We look for the share of S replaced by Se that brings the lattice parameter a of Ta3S4 (C2/m) to 14.1947 Å, allowing a deviation of 0.0300 Å. Each run uses PBE in the unnamed code. The available settings are 0, 25, 50, 75 and 100 %, and no other values can be run.

Starting at 25 %, we obtain 13.8322 Å.

This is too low, and a single run does not show which way to go, so a second run is made at 50 %. It gives 13.8848 Å.

The result improved without reaching the target. Continuing in the same direction to 75 % yields 14.0165 Å.

We are moving the right way but have not arrived yet, so we continue to 100 %. The result is 14.2022 Å.

No more runs are needed, since this result is within the tolerance of the target.